The question is which biaxial strain in the (10-10) plane gives AlIn3N4 (R3m) a volume per atom of 13.756 Å³, within 0.020 Å³. It is answered by calculations with PBEsol, carried out in VASP. Calculations are available only at the following settings: -3, -2, -1 and 0 %.

A first calculation at 0 % gives 14.210 Å³. As the result to date is too high, and because stretching a crystal usually gives it more volume, the search moves to -1 %. This gives 14.052 Å³. Drawing a straight line through the last two results gives about -2.9 % for the target. The run is made at -3 %, the nearest available setting, and yields 13.743 Å³. This value is acceptable, being within the tolerance, and the search concludes with three runs in all.